## Screening crystals that contain phosphorus by mean nearest-neighbour distance

The task: find one of 11 crystals that contain phosphorus whose mean nearest-neighbour distance is 1.654 Å, within 0.010 Å. We calculate candidates one by one with r2SCAN in the unnamed plane-wave code. Each candidate comes with a known mean atomic mass, listed below.

```
candidate	mean atomic mass (u)
In2PN (Pmn2_1)	68.66
Ge3P4 (P6_3/m)	48.83
In6Sb3As2P (P3m1)	102.92
MgVPO6 (Cm)	22.47
In3P2N (P3m1)	70.07
Sn3P4 (P6_3/m)	68.58
Au2PCl (R3m)	115.09
Al5BP6 (Cm)	27.63
GaInSbP (Cm)	84.32
CaMgSi2P4 (I-4)	30.56
VP2 (C2/m)	37.63
```

For crystals that contain phosphorus, earlier results link the two properties: when the mean atomic mass is higher, the mean nearest-neighbour distance is mostly larger. We choose candidates with this in mind. First we calculate Au2PCl. We get 2.342 Å. We need a lower value, so we move to a lower mean atomic mass. CaMgSi2P4 has 30.56 u and gives 2.354 Å. Here the guide does not hold. CaMgSi2P4 moves away from the target, so the mean atomic mass is not the whole story. We go on. We need a lower value, so we move to a lower mean atomic mass. MgVPO6 has 22.47 u and gives 1.648 Å. Target met: MgVPO6 yields 1.648 Å. This takes three runs.